Candidates among crystals with the cubic perovskite structure for a required lattice parameter a

The question is which of 8 crystals with the cubic perovskite structure has a lattice parameter a of 4.14 Å, within 0.01 Å. Candidates were calculated one after another with rVV10 using VASP 6.6.1.

For all candidates, the mean atomic mass is known in advance, as listed below.

\begin{tabular}{lr}
\hline
candidate & mean atomic mass (u) \\
\hline
SnPbO3 & 74.78 \\
BaSnO3 & 60.81 \\
PbTiO3 & 60.61 \\
BaTiO3 & 46.64 \\
PbZrO3 & 69.28 \\
TlPbI3 & 158.46 \\
HfPbO3 & 86.74 \\
BaSiO3 & 42.68 \\
\hline
\end{tabular}

The selection was guided by earlier results for crystals with the cubic perovskite structure, in which a higher mean atomic mass is mostly accompanied by a larger lattice parameter a. The calculation for BaTiO3, taken first, gave 4.04 Å. Too low a result led to the choice of a crystal with a higher mean atomic mass, namely PbTiO3 (60.61 u), which yielded 3.98 Å. For PbTiO3, the value departed from the target, showing that the mean atomic mass is not all that matters. The search went on. As the value fell short of the target, SnPbO3, whose mean atomic mass is higher at 74.78 u, was calculated next and gave 4.14 Å. Since the result corresponds to the target of 4.14 Å, this crystal was taken as the one sought.